# Selecting among crystals that contain cadmium by effective hole mass

We screened 11 crystals that contain cadmium for an effective hole mass of 1.352 mₑ, within 0.050 mₑ, by calculating one candidate at a time with PBEsol in GPAW.

Prior calculations supplied the band gap for the candidates, which is tabulated as follows.

| candidate | band gap (eV) |
|---|---|
| CdPbSe2 (Pmn2_1) | 0.58 |
| AlCd2CuTe4 (I-42m) | 0.82 |
| RbYCdAs2 (Cmc2_1) | 0.79 |
| Rb2CdI4 (I4/mmm) | 1.63 |
| ZnCd3S4 (Pm) | 1.10 |
| Cd4Te2SeS (P-42m) | 0.44 |
| MgZnCdSe3 (P3m1) | 0.99 |
| ZnCdSe2O6 (P2_1/c) | 3.30 |
| GaIn3Cd2S8 (C2) | 0.89 |
| ZnCd4S5 (Cm) | 1.12 |
| Cd4Te3Se (P-4m2) | 0.54 |

Earlier results for crystals that contain cadmium showed that those with a larger band gap mostly had a larger effective hole mass. This trend guided the choice of candidates.

1. The first candidate was ZnCd3S4, with a calculated effective hole mass of 0.305 mₑ.
2. The result fell short of the target, so a candidate with a larger band gap was calculated next. For Rb2CdI4, with 1.63 eV, the result was 1.384 mₑ.

This crystal was therefore identified as the one sought, and the search ended after two runs.